We seek the share of Al replaced by B at which AlP (zinc blende) has a lattice parameter a of 5.266 Å. A deviation of 0.050 Å is accepted. The lattice parameter a is calculated with PBEsol, using Quantum ESPRESSO. Only the settings 0, 25, 75 and 100 % can be computed. Values between them are not available.

We begin at 100 %. The result is 4.521 Å.

The value from the first run is too low. That run used the outermost setting, so nothing lies further in that direction. We therefore turn to 25 %, and obtain 5.238 Å.

This lies within the tolerance of the target, so the search ends.